To find the pressure at which the volume per atom of CaFe2S4 (I4_1/amd) comes to 17.175 Å³ within 0.100 Å³, we ran PET-OMat-S calculations in UPET. Calculations could be set up at 0, 3, 6 and 9 GPa and at no other settings.

Starting at 6 GPa, we obtained 16.358 Å³. Because pressure lowers the volume per atom and the last result was too low, the next setting followed directly: 3 GPa. Its run gave 17.123 Å³. The target was met at 3 GPa with 17.123 Å³.